The aim was to find the pressure at which the Grüneisen parameter of Si (diamond) reached 0.359, within 0.020. Calculations with PBE in VASP were used to answer this. Runs were possible only at the following settings: 0, 2, 4, 6 and 8 GPa.

The first run, at 0 GPa, gave 0.480. A value that was too high came from the first run, which had used the setting at the end of the range. The search therefore continued with 2 GPa on the only side left, and this run gave 0.399. Continuing in the same direction, the next run was made at 6 GPa. The result was 0.223. Because the target lay between the results for 2 GPa and 6 GPa, the search continued at 4 GPa. This gave 0.316. The target of 0.359 fell between the results of 2 GPa and 4 GPa, two neighbouring settings, and neither result was within the tolerance. The search therefore ended without a match. Of the two, 2 GPa came closest, with 0.399. Interpolating linearly between the two results gave an estimate of about 3.0 GPa for the target.

Each run from the steps above appears in the table below, listed in the order of execution.

```
pressure (GPa)  Grüneisen parameter at 300 K
0                                      0.480
2                                      0.399
6                                      0.223
4                                      0.316
```